## Finding a crystal with a given formation energy among crystals of three elements

Among 15 crystals of three elements, I searched for one whose formation energy is -2.5814 eV/atom to within 0.1000 eV/atom. Each candidate was calculated separately with vdW-DF-C09 in SIESTA 5.4.2.

The volume per atom of each candidate is known from earlier calculations and is listed below.

| candidate | structure | volume per atom (Å³) |
|---|---|---|
| MnHg2Ge2 | Fmmm | 19.2 |
| SnPbO2 | P4/nmm | 19.0 |
| MnHg2Pb2 | Fmmm | 25.0 |
| TaWO4 | P-6m2 | 11.7 |
| ScBiS2 | C2/c | 24.3 |
| LaYO3 | P2_1/m | 14.7 |
| Zr2Al2O7 | C2/m | 12.2 |
| NbWO4 | I-4m2 | 11.1 |
| AlGaO3 | Cm | 10.1 |
| Si3Sn4Pb | Cm | 30.2 |
| Ca3PbSe4 | Pm-3m | 26.5 |
| Ni3Pt3As2 | P-4m2 | 13.6 |
| SrSnO3 | cubic perovskite | 13.7 |
| ZrTiC2 | Pmmn | 11.4 |
| VInO4 | Cmmm | 11.4 |

I guide the choice by a trend seen in earlier results for crystals of three elements: those with a larger volume per atom mostly have a higher formation energy. I started with Ni3Pt3As2 and obtained -0.0132 eV/atom. To bring the value down, I picked AlGaO3, with a smaller volume per atom (10.1 Å³), and got -2.6104 eV/atom. That matches the target of -2.5814 eV/atom within the tolerance, so this is the crystal I was after.